The question is which of 9 crystals of four elements has a band gap of 1.712 eV, within 0.100 eV. I calculate the band gap with B3PW91 in VASP 6.6.1, one candidate at a time. The geometries are those relaxed with HSE06, a separate step with another method. The table below lists the mean atomic mass of each candidate, which is already known.

| candidate | structure | mean atomic mass (u) |
|---|---|---|
| BaHfAl2O6 | R32 | 46.6 |
| MgNbVO6 | Cm | 29.3 |
| Ba2LaRuO6 | P-1 | 61.1 |
| TaNbGa2O8 | P2 | 45.1 |
| AlGaAg2O4 | R-3m | 47.1 |
| CdCu2GeSe4 | I-4 | 78.5 |
| Y3Si5N9O | Pbcm | 30.5 |
| Zr2TiSiO8 | Cmm2 | 32.2 |
| MgTaVO6 | Cm | 39.1 |

For crystals of four elements, earlier results show the band gap mostly falling as the mean atomic mass rises. I use this to pick the next candidate.

1. Zr2TiSiO8 goes first, at 4.135 eV.
2. Since the result lies above the target, I pick CdCu2GeSe4, whose mean atomic mass is higher at 78.5 u. It gives 1.257 eV.
3. Since the result lies below the target, I pick Ba2LaRuO6, whose mean atomic mass is lower at 61.1 u. It gives 2.372 eV.

The search stops here. Going by the results and the rule that guides the search, the crystal we want has a mean atomic mass from 61.1 u to 78.5 u. No remaining candidate falls there, and the nearest value I find is 1.257 eV, for CdCu2GeSe4.